Among 9 antimony-doped crystals, we look for a change in volume per atom of 3.938 % within 0.200 %, running MACE-MPA-0+D3(BJ) calculations in MACE 0.3.16 for one candidate at a time.

Earlier calculations give the distance to the site's neighbours for each candidate, as the table lists.

```
candidate  crystal structure                      defect  mean distance to neighbours (Å)
Cu2ZnSnS4              I-42m  Sb-doped, cell of 32 atoms                           2.5377
SiGeSnN4                  Pm  Sb-doped, cell of 28 atoms                           2.0357
ZnGeO3                   R-3  Sb-doped, cell of 40 atoms                           2.0065
Si3GeO8                 Cmmm  Sb-doped, cell of 24 atoms                           1.9868
Cs2SnI5Br               I4mm  Sb-doped, cell of 36 atoms                           2.9713
ZrTiSeS3                P3m1  Sb-doped, cell of 24 atoms                           2.8140
SnSeS                   P3m1  Sb-doped, cell of 36 atoms                           2.9063
PbTiO3                  P4mm  Sb-doped, cell of 40 atoms                           2.5383
Ge2SiN4                I-42d  Sb-doped, cell of 28 atoms                           2.0144
```

The search relies on earlier results for antimony-doped crystals, in which a larger distance to the site's neighbours mostly comes with a smaller change in volume per atom.

The first candidate is Sb-doped SnSeS, and its change in volume per atom comes out at 0.525 %.

The result is too low, so we move to a crystal with a smaller distance to the site's neighbours: Sb-doped Cu2ZnSnS4, with 2.5377 Å. It gives 0.791 %.

To bring the value up, we take Sb-doped SiGeSnN4, a crystal with a smaller distance to the site's neighbours of 2.0357 Å. The result is 6.203 %.

The search ends without a match. The results so far and the rule that guides the search place the wanted crystal at a distance to the site's neighbours between 2.0357 Å and 2.5377 Å, but none of the untried candidates falls in that range. The closest result is that of Sb-doped SiGeSnN4, at 6.203 %.